Here the biaxial strain in the (0001) plane is varied until the calculated minimum direct gap of Bi4Te3S3 (R3m) lies within 0.004 eV of 1.186 eV. All runs use PBE0 in VASP. These calculations start from structures relaxed in a preceding step with PBE+D3(BJ). The available settings are -0.5, 0, +0.5 and +1 %, and runs at any other setting are not possible.

A first calculation at 0 % yields 1.160 eV.

This is too low, and a single run does not show which way the setting should move, so a second run follows at +1 %. It gives 1.103 eV.

A linear estimate based on the last two runs gives about −0.46 %, and the run at the nearest available setting, −0.5 %, results in 1.188 eV.

This meets the target within the allowed tolerance, and the search ends with three runs in total.